This search concerns Al3SbP2 (I-4m2): which biaxial strain in the (001) plane brings its volume per atom to 23.45 Å³, within 0.03 Å³? Each run is a calculation with PBEsol in VASP 6.6.1. The available settings are limited to -0.8, 0, +0.8 and +1.6 %, and no runs can be made at other values.

Starting at −0.8 %, the result is 22.94 Å³. The value obtained is too low. Physically, stretching a crystal usually gives it more volume. The search accordingly proceeds to 0 %, with a result of 23.12 Å³.

A linear estimate through the two latest runs gives about +1.47 %. The run at the nearest setting, +1.6 %, yields 23.45 Å³. The target is 23.45 Å³, and this result falls within the tolerance. The search ends after three runs.